The task was to identify which of 14 crystals of four elements has an effective hole mass of 0.45 mₑ within 0.07 mₑ. The effective hole mass was computed successively for individual candidates with vdW-DF-cx in SIESTA 5.4.2. Prior to these calculations, the geometries were relaxed with PBEsol. As a starting point, the table below lists the band gap of each candidate as obtained in earlier calculations.

| candidate | band gap (eV) |
|---|---|
| Sc4AlInN6 (Cm) | 0.802 |
| Zn3Cd5Se7S (R3m) | 0.761 |
| HfSi2SnO8 (Pm) | 2.193 |
| BaCaHf2O6 (P4/mmm) | 3.601 |
| Na2Zn2SeC (P4mm) | 0.644 |
| CaPCN (R3m) | 1.414 |
| Cs2GePbI6 (Fm-3m) | 0.722 |
| AlIn4As3P2 (I-4m2) | 0.502 |
| Ca2TiSnO6 (P4/mmm) | 1.836 |
| TiGe2SnO6 (P4/mmm) | 1.500 |
| Y2SiGeO7 (Cm) | 4.536 |
| Al2SiSnO6 (R3) | 2.087 |
| CaAsCN (R3m) | 1.227 |
| Mg2SiSnN4 (I-4) | 2.268 |

Among crystals of four elements, a larger band gap has mostly been found together with a larger effective hole mass in earlier results, and the selection of candidates was guided accordingly.

We began with TiGe2SnO6, for which the effective hole mass is 1.39 mₑ. With the value above the target, the search moved to AlIn4As3P2, a crystal with a smaller band gap (0.502 eV), which gives 0.10 mₑ. Linear estimation from the two most recent results points to a band gap of about 0.773 eV. Among the remaining crystals, Zn3Cd5Se7S, with 0.761 eV, is closest and gave 0.27 mₑ. Fitting a straight line to the last two points, the target corresponds to a band gap near 1.035 eV. CaAsCN, at 1.227 eV, is the nearest candidate left and yields 0.37 mₑ. A straight line through the two most recent results meets the target at a band gap near 1.600 eV. The nearest remaining candidate, CaPCN with 1.414 eV, gives 0.44 mₑ. This crystal thus satisfies the target of 0.45 mₑ within the tolerance and is the one sought.